The question addressed here is which of 12 films with (100) faces that contain phosphorus has a work function of 2.8 eV, within 0.1 eV. The work function is calculated with PBE in Quantum ESPRESSO, one candidate at a time. For each candidate, the mean nearest-neighbour distance has been obtained in earlier calculations. These values are as follows.

<table>
<tr><th>candidate</th><th>crystal structure</th><th>film</th><th>mean nearest-neighbour distance (Å)</th></tr>
<tr><td>In2BiP(100)</td><td>–</td><td>10 Å, P at the surface</td><td>2.76</td></tr>
<tr><td>LiNi2AgP2(100)</td><td>–</td><td>8 Å, Ag at the surface</td><td>2.31</td></tr>
<tr><td>MoP2(100)</td><td>C2/m</td><td>14.9 Å</td><td>2.41</td></tr>
<tr><td>TaAsP(100)</td><td>C2/m</td><td>12.1 Å</td><td>2.57</td></tr>
<tr><td>LaY3P4(100)</td><td>I4/mmm</td><td>8.7 Å</td><td>2.82</td></tr>
<tr><td>AlIn4P5(100)</td><td>I-4</td><td>4.6 Å</td><td>2.46</td></tr>
<tr><td>W3SbP2(100)</td><td>–</td><td>9 Å, Sb at the surface</td><td>2.53</td></tr>
<tr><td>Cs2ZrAsP(100)</td><td>Immm</td><td>5.2 Å</td><td>2.89</td></tr>
<tr><td>CsFeMoP2(100)</td><td>I-4m2</td><td>7.9 Å</td><td>2.57</td></tr>
<tr><td>LiGaNi2P2(100)</td><td>–</td><td>8 Å, Ga at the surface</td><td>2.36</td></tr>
<tr><td>LaNi2P2(100)</td><td>I4/mmm</td><td>6.0 Å</td><td>2.38</td></tr>
<tr><td>LiNiP(100)</td><td>–</td><td>8 Å, Li at the surface</td><td>2.32</td></tr>
</table>

In earlier results for films with (100) faces that contain phosphorus, the mean nearest-neighbour distance and the work function mostly move in opposite directions: a larger mean nearest-neighbour distance goes with a smaller work function. This is used to select candidates. The search begins with LiNi2AgP2(100), which gives 4.9 eV. The result lies above the target. Moving to a larger mean nearest-neighbour distance, the next candidate is Cs2ZrAsP(100), at 2.89 Å, and it gives 2.8 eV. This identifies the crystal sought, after two runs.